Matching a wanted work function within films with (100) faces that contain silicon

Which of 12 films with (100) faces that contain silicon has a work function of 3.886 eV, within 0.060 eV? I worked through them one at a time with PBEsol calculations in GPAW 26.7.0.

Earlier calculations give the mean nearest-neighbour distance of each candidate, listed in the table below.

\begin{tabular}{lrrr}
\hline
candidate & crystal structure & film & mean nearest-neighbour distance (Å) \\
\hline
NiPtSiGe(100) & Pmn2\_1 & 7.1 Å & 2.33 \\
SiC(100) & Ama2 & 7.2 Å & 1.72 \\
TiTaSi2Ge2(100) & C2 & 4.3 Å & 2.55 \\
BaSrSi4(100) & I-4m2 & 9.0 Å & 2.62 \\
CoWSi(100) & Pnma & 12.0 Å & 2.33 \\
TiSi2(100) & Fddd & 6.0 Å & 2.48 \\
Hf3Si2(100) & P4/mbm & 3.5 Å & 2.63 \\
ZrHfSi2(100) & Pmn2\_1 & 7.5 Å & 2.54 \\
HfTiSi2(100) & Pmn2\_1 & 3.7 Å & 2.52 \\
NaAlSi(100) & P4/nmm & 12.3 Å & 2.70 \\
Si4GeC(100) & Imm2 & 7.2 Å & 2.14 \\
LaCu2Si2(100) & I4/mmm & 6.2 Å & 2.51 \\
\hline
\end{tabular}

I chose the next candidate using a trend from earlier results: for films with (100) faces that contain silicon, a larger mean nearest-neighbour distance mostly means a smaller work function.

The first candidate is NiPtSiGe(100), and its work function comes out as 4.790 eV. Since the value is too high, the next choice is NaAlSi(100), whose mean nearest-neighbour distance is larger at 2.70 Å. The result is 3.405 eV. Linearly, the last two results point to a mean nearest-neighbour distance of about 2.57 Å. The nearest remaining crystal is TiTaSi2Ge2(100) with 2.55 Å. It comes out at 4.407 eV. A linear estimate from the last two results gives a mean nearest-neighbour distance of roughly 2.63 Å, so I went with Hf3Si2(100) (2.63 Å), the closest left, and got 3.912 eV. That matches 3.886 eV, so this is the crystal I was after, found in four runs.